**Screening crystals of space group R3c by band gap**

Among 10 crystals of space group R3c, we search for one whose band gap is 0.52 eV within 0.10 eV. The candidates are calculated one by one with PBE, using GPAW. From earlier calculations, the formation energy of each candidate is already known. The values are listed below.

| candidate | formation energy (eV/atom) |
|---|---|
| HfZnO3 | -2.573 |
| AlGaO3 | -2.371 |
| AlGaSe3 | -0.594 |
| AlGaS3 | -0.777 |
| KHgBr3 | -1.062 |
| RuBiO3 | -0.895 |
| YScO3 | -3.541 |
| CrFeO3 | -1.599 |
| ZnGeS3 | -0.271 |
| LiNbS3 | -0.946 |

In crystals of space group R3c, as earlier results show, the band gap mostly decreases as the formation energy becomes higher. This served as our guide in the search.

First we calculate ZnGeS3 and obtain 0.00 eV. The last result falls short, so we go to AlGaSe3, where the formation energy is lower (-0.594 eV/atom). The calculation gives 0.00 eV. Too low, so we move to a lower formation energy. The candidate RuBiO3 has -0.895 eV/atom and gives 0.00 eV. The result is below the target. We therefore pick KHgBr3, whose formation energy is lower at -1.062 eV/atom, and obtain 0.48 eV. This crystal is the one the search was after. Finding it took four runs in total.